The aim is to find the number of layers at which SnS2 (P6_3mc) has a minimum direct gap of 2.32 eV, within 0.02 eV. The runs were made with HSE06@PBE in GPAW 26.7.0. Before these calculations, the structures were relaxed with PBE+D3(BJ). Only the settings 1, 2, 3 and 4 layers are available for runs.

The result of the first run, at 1 layer, is 2.67 eV.

The first run used a setting at one end of the available range, and its result was too high. Only settings on one side of it remain, so the next run uses 2 layers, which gives 2.47 eV.

The value moved toward the target without reaching it. Going further, to 4 layers, gives 2.32 eV.

This result, 2.32 eV at 4 layers, lies within the tolerance, and the search ends after three runs.